Adjusting biaxial strain in the (100) plane to reach a chosen band gap in TiSnPb2O6 (I4/m)

This workflow looks for the biaxial strain in the (100) plane that brings the band gap of TiSnPb2O6 (I4/m) to 2.065 eV, allowing a deviation of 0.020 eV, and answers the question with PBE calculations in VASP. No runs can be made between the listed settings, which are -2, -1, 0, +1 and +2 %.

At 0 %, the starting point, the result is 2.219 eV. Because the result is too high and one run cannot tell which way to go, +2 % is tried as a second setting, giving 2.012 eV. The target lies between the results at 0 % and +2 %, so the next run is at +1 %, between the two. It gives 2.121 eV. Between +1 % and +2 %, two neighbouring settings, the result crosses the target of 2.065 eV, although neither run lands within the tolerance. The workflow reports +2 % as the closest, with 2.012 eV, and notes that interpolating linearly between the two results gives about +1.5 %.